Which of the crystals of space group Immm has the wanted net spin moment per atom outside the frozen 4f shells

Here's a search through 12 crystals of space group Immm for a net spin moment per atom outside the frozen 4f shells of 1.50 μB (tolerance 0.04 μB). Each net spin moment per atom outside the frozen 4f shells is a PBE calculation in VASP 6.6.1, done one candidate at a time.

Here is the volume per atom for each candidate, taken from earlier calculations:

\begin{tabular}{lr}
\hline
candidate & volume per atom (Å³) \\
\hline
Tm3Ga8Co3 & 16.96 \\
Pr3Ni4Ge4 & 19.00 \\
Sm2Cr2Al16Pt7 & 17.09 \\
ErZr2V3Si6 & 16.08 \\
TbMnGe2 & 19.03 \\
HoMn4Al6Fe2 & 14.35 \\
Dy6GaNi2 & 24.44 \\
NdFe10Re2 & 13.39 \\
Dy3Co6Sn5 & 18.40 \\
Tb6Ni2Sn & 25.74 \\
Tb3Fe2Pd2Pb4 & 23.00 \\
La2SmCo11 & 16.25 \\
\hline
\end{tabular}

Earlier results for crystals of space group Immm show that a larger volume per atom mostly goes with a smaller net spin moment per atom outside the frozen 4f shells, so that's a useful guide for picking the next candidate. La2SmCo11 comes first, at 1.03 μB. That's too low, so next is a crystal with a smaller volume per atom: NdFe10Re2, at 13.39 Å³. It gives 1.49 μB. It's within the tolerance, so this is the one. Total: two runs.